Search over pressure for a target volume per atom in In2CuAu4Sn (Pmm2)

The task is to find the pressure at which the volume per atom of In2CuAu4Sn (Pmm2) reaches 19.03 Å³, within 0.20 Å³, using PET-OMat-S calculations in UPET. Runs are possible at 0, 4, 8, 12 and 16 GPa only, so the answer has to be one of these settings.

Starting at 8 GPa, the calculation gives 18.75 Å³. It is known that pressure lowers the volume per atom. With the current value too low, this points to 0 GPa, and the result there is 20.59 Å³.

Since the results at 0 GPa and 8 GPa bracket the target, 4 GPa is tried next and gives 19.55 Å³. Between 4 GPa and 8 GPa, two neighbouring settings, the result passes through 19.03 Å³, but neither one lies within the tolerance. The nearest result is 18.75 Å³ for 8 GPa. A straight line between them would reach the target at roughly 6.6 GPa.